The aim here is to find the biaxial strain in the (0001) plane at which the density of Zr3Si3N8 (R3) reaches 4.634 g/cm³ within 0.020 g/cm³, using r2SCAN calculations in VASP 6.6.1. Runs are available at -2.4, -1.2, 0, +1.2 and +2.4 % and at no other settings, which means the setting in question can only be one of these.

The initial run is made at 0 % and gives 4.712 g/cm³. It is known that stretching a crystal usually lowers its density. With the current value too high, this pointed the search toward +2.4 %, and the run there gave 4.555 g/cm³. From a straight line through the last two runs, the target should be reached at about +1.2 %. The next run is therefore made at +1.2 %, the nearest setting available, and gives 4.631 g/cm³. That is close enough to 4.634 g/cm³ to fall within the tolerance, and no further runs were needed.